The aim here is to find the share of I replaced by Cl that gives CsSnI3 (cubic perovskite) a mean nearest-neighbour distance of 3.0360 Å within 0.0200 Å. All calculations were done with optB88-vdW in CP2K. Only 0, 33.3, 66.7 and 100 % can be used as settings.

I started at 66.7 %, which gives 3.1200 Å. The first result exceeds the target. To find out which way to go, I made a second run at 100 % and obtained 3.0389 Å. This is within the tolerance of the target, so I stopped the search here.